Question: at which biaxial strain in the plane normal to [001] does TiAl (P4/mmm) reach a shortest interatomic distance of 2.764 Å, to within 0.001 Å? The answer comes from PBEsol calculations run in the unnamed plane-wave code. We only have calculations at -2.15, -1.17, -1.06, -0.82, 0 and +3.15 %, so those are the settings to choose from.

A first calculation at −0.82 % comes out at 2.773 Å. So far the result is too high. We know that stretching a crystal usually moves its atoms apart, so the search moves to −1.17 %. That run gives 2.763 Å. It is within the tolerance, so the search is done after two runs. For exactly 2.764 Å, interpolation between the runs suggests about −1.135 %.